Search over pressure for a chosen lattice parameter b of CuH4Cl2O2 (Pmna)

Using r2SCAN+D3(BJ) in VASP 6.6.1, I search for the pressure that gives CuH4Cl2O2 (Pmna) a lattice parameter b of 3.7072 Å, with a tolerance of 0.0100 Å. The workflow only runs at a fixed set of settings, so I can choose among 0, 2.5, 5 and 7.5 GPa and no other values.

Starting at 2.5 GPa, I get 3.5704 Å. At this point the result was too low. It is known that pressure usually shortens the lattice parameters, so the next run used 0 GPa and gave 3.7027 Å. The value is within the tolerance, which completes the search in two runs.